Using PW91 in GPAW, we calculate the mean nearest-neighbour distance of CaMoO3 (cubic perovskite) at several values of the pressure until it reaches 2.1271 Å, within 0.0020 Å. Calculations are available only at 0, 3, 6 and 12 GPa, so the answer has to be chosen from among these settings.

The first run, at 6 GPa, gives 2.1157 Å.
We know that pressure usually brings the atoms closer together. With the value so far too low, this tells us to continue with 3 GPa, and that run yields 2.1260 Å.
Since this lies within the tolerance of the target value, we stop here, having made two runs in total.